For HfSnPb2O6 (P4/m), we search for the biaxial strain in the (001) plane that gives a band gap of 2.217 eV within 0.008 eV. The runs use LDA in SIESTA. The structures come from an earlier relaxation with PBEsol. Calculations are available only at -2.25, -1.5, -0.75 and 0 %.

The search begins at −0.75 %, with a result of 2.233 eV.

This is too high. One run does not show which way to go. A second run at −1.5 % gives 2.192 eV. Between the neighbouring settings −1.5 % and −0.75 %, the result passes through the target of 2.217 eV. Neither setting is within the tolerance. The nearest result is 2.233 eV at −0.75 %. By linear interpolation, the target would be reached at about −1.04 %.